Target: a volume per atom of 25.535 Å³ for Si4GeSn3 (Cmm2), within 0.030 Å³. Setting to vary: biaxial strain in the (001) plane. Each value is calculated with revTPSS in VASP 6.6.1. The setting is limited to a fixed set. It can take -0.8, 0, +0.8 and +1.6 %, and nothing in between.

We start at +0.8 %. The result is 25.775 Å³. The value so far is too high. Since stretching a crystal usually gives it more volume, the next setting is -0.8 %. It gives 25.320 Å³. From the last two runs, a linear estimate gives about -0.04 %. The closest setting we can use is 0 %. This gives 25.550 Å³. This meets the target of 25.535 Å³. The search took three runs.